### MgSc6HfO12 (C2): setting the band gap with the share of Sc replaced by In

At what share of Sc replaced by In does the band gap of MgSc6HfO12 (C2) come to 1.6 eV, within 0.1 eV? Calculations with PBE in VASP answer this. The available settings are limited to 0, 33.3, 50, 83.3 and 100 %.

Our first try is at 0 %, which gives 3.9 eV. The first run already used a setting at one end of the range, and its result came out too high. That leaves only the settings on one side, so the next run uses 33.3 %, which gives 2.7 eV. Drawing a straight line through the last two results, we expect the target near 64 %. We take the closest available setting, 50 %, and get 2.5 eV.

Still short of the target, though closer. Going further, to 100 %, we obtain 1.1 eV. The last two runs, joined by a straight line, put the target at roughly 82 %. At 83.3 %, the closest setting to that, the result is 1.6 eV. This is close enough to the target, and no further runs are needed.